This entry seeks the biaxial strain in the (0001) plane at which SrTiNi2Bi2 (R3m) has an in-plane stress of 1.8 GPa. A deviation of 0.2 GPa is accepted. The runs use PBEsol in VASP. Runs are available only at the following settings: -1.6, -0.8, +0.8 and +1.6 %.

The search starts at -1.6 %. The value there is -2.3 GPa. The value so far is too low. It is known that more stretching needs more tensile stress. The next setting is chosen on the side this points to. That setting is -0.8 %. It gives -1.1 GPa. A straight line through the last two runs reaches the target at about +1.13 %. The nearest available setting is +0.8 %. It gives 1.1 GPa. A linear estimate from the last two runs puts the target near +1.31 %. The run is made at +1.6 %, the closest setting. The result is 2.2 GPa. No available setting meets the target of 1.8 GPa. The two neighbouring settings +0.8 % and +1.6 % bracket it. Both results fall outside the tolerance. The nearest is +1.6 %, which gives 2.2 GPa. Linear interpolation puts the target near +1.31 %.